### Crystals that contain cadmium: looking for a suitable band gap

I looked for one of 15 crystals that contain cadmium with a band gap of 1.4 eV within 0.1 eV, calculating the candidates one by one with r2SCAN in VASP 6.6.1. The structures had already been relaxed with LDA before any of these calculations. The mean atomic mass of every candidate is already known and is listed below.

\begin{tabular}{lr}
\hline
candidate & mean atomic mass (u) \\
\hline
Zn8Cd2Te3Se4S3 (Pm) & 77 \\
Mg3Cd5S8 (Pm) & 56 \\
VCd2AsO7 (C2/m) & 42 \\
CdFeF4 (P4/mmm) & 41 \\
Mg5CdTe6 (C2) & 83 \\
CdSiSb2 (P3m1) & 96 \\
Zn2Cd2TeSe3 (R3m) & 90 \\
Sc2Cd3SiO8 (Cm) & 42 \\
Cd4HgSeS4 (I-4m2) & 86 \\
Cd2SnTeSe2 (I4/mmm) & 105 \\
CaCdPb (P-62m) & 120 \\
CdTe (rock salt) & 120 \\
V2CdHgO7 (C2) & 48 \\
Zn2Cd2Te3Se (R3m) & 102 \\
Mg6ZnCdO8 (Cmmm) & 28 \\
\hline
\end{tabular}

Earlier results for crystals that contain cadmium show that those with a higher mean atomic mass mostly have a smaller band gap, and I used that to guide the choice.

I started with Mg6ZnCdO8, which came out at 2.6 eV. That is too high, so the next candidate had a higher mean atomic mass: Mg3Cd5S8, at 56 u. It gave 2.4 eV. With the result too high, I turned to Cd4HgSeS4, which has a higher mean atomic mass (86 u), and obtained 1.1 eV. Drawing a straight line through the two latest results gives about 79 u for the mean atomic mass. Zn8Cd2Te3Se4S3, at 77 u, is the nearest of the remaining crystals, and its result was 1.2 eV. I've come to the end of the search without finding a match. Going by the results so far and the rule we've been searching by, the crystal we want should have a mean atomic mass between 56 u and 77 u, but none of the candidates I haven't yet tried falls in that range. Over four runs in all, the nearest I got was Zn8Cd2Te3Se4S3, at 1.2 eV.